The aim was a mean nearest-neighbour distance of 2.198 Å for GaBAs2 (P-4m2), with a tolerance of 0.001 Å, reached by varying the strain along [110] under uniaxial stress. All runs were done in VASP at the PBEsol level. Runs were available for -3.6, -2.4, -1.2 and 0 %, and only for these.

The first run, at 0 %, gave 2.210 Å.
-2.4 % was run next and gave 2.202 Å. It lay on the side indicated by physics, since stretching a crystal usually moves its atoms apart and the value so far had been too high.
A straight line through the last two runs reached the target at about -3.6 %. The nearest available setting was -3.6 %, which gave 2.198 Å.
Since this met the target within the tolerance, the search was complete after three runs.